We have been working through 9 films that contain aluminium to find one with an ionisation energy of 6.9 eV, within 0.1 eV, by calculating the ionisation energy of each candidate in turn with BLYP in SIESTA 5.4.2. The structures used here were relaxed beforehand with PBE.

Previous calculations provide the band gap for all candidates, which are summarised in the table that follows.

```
candidate,crystal structure,film,band gap (eV)
AlGaO3(100),–,"12 Å, Al at the surface",3.00
AlGaIn2N4(010),Cm,6.7 Å,1.09
ScAl2N3(10-10),P-3m1,9.1 Å,1.33
YAlO3(11-20),R-3c,8.0 Å,4.02
AlGa2InO6(100),–,"12 Å, In at the surface",2.32
ScAlGa2O6(100),–,"12 Å, Sc at the surface",3.36
Al2O3(100),C2/m,5.8 Å,4.36
Al2Ga3AsP4(11-20),R3m,7.9 Å,1.41
MgAlGaO4(11-20),R3m,7.9 Å,2.39
```

Among films that contain aluminium, a larger band gap has generally gone together with a higher ionisation energy in earlier results, so the search was steered accordingly.

For MgAlGaO4(11-20), the first candidate, the ionisation energy turned out to be 5.5 eV.

That was lower than wanted, so the search continued with YAlO3(11-20), which has a larger band gap at 4.02 eV. Its result was 6.1 eV.

Since the value lay below the target, the next candidate was Al2O3(100), which has a larger band gap of 4.36 eV, and its calculation returned 6.8 eV.

This is the crystal that was sought, so the search ended here after three runs.